There are 13 crystals that contain tantalum to choose from. We look for one with a mean nearest-neighbour distance of 2.2572 Å, within 0.0300 Å, calculating one candidate at a time with LDA in Quantum ESPRESSO 7.5. The table below lists the mean atomic masses of the candidates, which are already known.

```
candidate          mean atomic mass (u)
TaRh (P4/mmm)                    141.93
TaInNi2 (Heusler)                103.29
TaPt (P4/mmm)                    188.01
TaAl3 (I4/mmm)                    65.47
TaN (wurtzite)                    97.48
TaPd (P4/mmm)                    143.69
TaS2 (R3m)                        81.69
TiTa2NbO8 (Cmm2)                  52.56
Ti3TaC4 (P-43m)                   46.57
TaC (P6_3/mmc)                    96.48
TaAl2Ni (I-4m2)                   73.40
Hf2TaC3 (P-3m1)                   95.66
TiTaCrC (P-3m1)                   73.21
```

Earlier work on crystals that contain tantalum shows a common tendency. Those with the higher mean atomic mass mostly also have the larger mean nearest-neighbour distance. The next candidate is chosen with this in mind.

A first calculation for TiTa2NbO8 gives a mean nearest-neighbour distance of 1.9515 Å. The next candidate, Hf2TaC3, has a higher mean atomic mass of 95.66 u, since the last result was too low. It gives 2.2468 Å. This lies within the tolerance. This crystal is the one that was sought.